## Finding a crystal with a set effective hole mass among crystals of space group P2/m

Which of 15 crystals of space group P2/m has an effective hole mass of 0.289 mₑ, within 0.020 mₑ? The effective hole mass is calculated with r2SCAN+D3(BJ) in VASP, one candidate at a time.

Previously calculated band gap per candidate:

```
candidate,band gap (eV)
PtSnSe2S2,0.92
BaSrTl4O4,1.71
BiSbSe2S,0.32
ZrHf2TiS8,0.79
HfTiS4,0.56
Bi4Te4SeS,0.57
ZrPtS4,0.90
ZnCdH4O4,2.56
ZrHfTi2S8,0.55
HfSeS,0.88
ZrPtSn2Se8,0.49
HfPtS4,0.98
Ga4TeSe3,1.08
BiSbTe3,0.47
MgZnI4,2.43
```

For crystals of space group P2/m, a larger band gap has mostly gone with a larger effective hole mass in earlier results. This guides the choice here. The first crystal calculated is MgZnI4, giving 0.710 mₑ. Going to a smaller band gap because the value is too high: BaSrTl4O4, band gap 1.71 eV, result 0.617 mₑ. That is above the target. Moved to a smaller band gap with ZrPtS4, at 0.90 eV. Result: 0.639 mₑ. This went the wrong way. ZrPtS4 does not follow the rule, so there is more to it than the band gap. Search continues. Since the last result is too high, tried BiSbSe2S (a smaller band gap, 0.32 eV) and got 0.235 mₑ. From a linear estimate the target should lie at a band gap of about 0.40 eV. The nearest candidate still untried is BiSbTe3, at 0.47 eV, which gives 0.130 mₑ. Against the rule of thumb, BiSbTe3 ends up further from the target. Evidently the band gap alone does not decide it. Continuing the search. Result below target. Next candidate HfSeS, whose band gap of 0.88 eV is larger. It gives 0.295 mₑ. This crystal meets the target of 0.289 mₑ. Search ended after six runs.